### Searching crystals of three elements for a crystal with the maximum zone-centre phonon frequency without LO shift I need

Out of 11 crystals of three elements, which one has a maximum zone-centre phonon frequency without LO shift of 886.9 cm⁻¹ within 20.0 cm⁻¹? Candidates are calculated one at a time with SCAN in VASP to answer this. The candidates and their volumes per atom, as obtained in earlier calculations, are as follows:

| candidate | structure | volume per atom (Å³) |
|---|---|---|
| KMgF3 | cubic perovskite | 12.4 |
| Ag2PtF6 | P-3m1 | 12.6 |
| TiNiSn | half-Heusler | 16.9 |
| YAlN2 | P4/mmm | 12.1 |
| TiSiO4 | Cmmm | 9.1 |
| TiGeO4 | Cmmm | 9.9 |
| In4As3P | P-43m | 27.5 |
| KMgCl3 | cubic perovskite | 24.1 |
| TiCO4 | Cmmm | 8.1 |
| Ge2SeS | Pmm2 | 21.6 |
| YAlO3 | P3m1 | 12.0 |

Earlier results for crystals of three elements show that those with a larger volume per atom mostly have a lower maximum zone-centre phonon frequency without LO shift, which helps guide the choice of the next candidate.

1. YAlO3 was calculated first and gives a maximum zone-centre phonon frequency without LO shift of 768.8 cm⁻¹.
2. The value falls short, so the next choice is TiSiO4, whose volume per atom of 9.1 Å³ is smaller. Its result is 877.7 cm⁻¹.

This is the one we were after, which ends the search after two runs.